# Finding a crystal with a set effective electron mass among sheets that contain sulfur

Using LDA in GPAW, calculate the effective electron mass of 11 sheets that contain sulfur one by one until one comes to 0.50 mₑ within 0.02 mₑ. All crystal structures had first been relaxed with r2SCAN.

Table of band gaps for the candidates, taken from earlier calculations:

```
candidate,band gap (eV)
ZrSn2Se3S3,0.3
Al8Te4Se3S,1.6
Mo4Te3Se4S,1.2
AlGa3In4Se2S6,1.8
Ga3Se2S,2.0
Al2TeS,1.2
GeSn2Se3S3,0.7
Mo2TeS3,1.4
Ga2In2SeS3,1.7
In3Se2S,1.4
ZrHfSn2S8,1.2
```

Past results for sheets that contain sulfur: where the band gap is larger, the effective electron mass is mostly smaller. Choosing candidates on that basis.

Began with AlGa3In4Se2S6 and got 0.21 mₑ. That is below the target. Moved to a smaller band gap with Mo4Te3Se4S, at 1.2 eV. Result: 0.63 mₑ. That is above the target. Moved to a larger band gap with Al8Te4Se3S, at 1.6 eV. Result: 0.40 mₑ. Too low, so next a crystal with a smaller band gap: Mo2TeS3 (band gap 1.4 eV), which gives 0.49 mₑ. This is the crystal sought (target 0.50 mₑ). Search stopped after four runs.